# A prescribed volume per atom for Sr2ZrO4 (I4/mmm) and the strain along [110] under uniaxial stress required to reach it

The aim is to find the strain along [110] under uniaxial stress that brings the volume per atom of Sr2ZrO4 (I4/mmm) to 15.264 Å³, within 0.005 Å³. This is done by a sequence of calculations with PBEsol in GPAW. The settings open to calculation are restricted to -0.5, 0, +0.5 and +1 %.

A value of 15.205 Å³ results from the first run, at 0 %. The value obtained so far is too low. Since stretching a crystal usually gives it more volume, the next run is made at +0.5 %, which gives 15.236 Å³. A straight line through the last two runs reaches the target at about +0.95 %. The nearest available setting is +1 %, which gives 15.267 Å³. Since this falls within the tolerance, the search is complete, three runs having been made.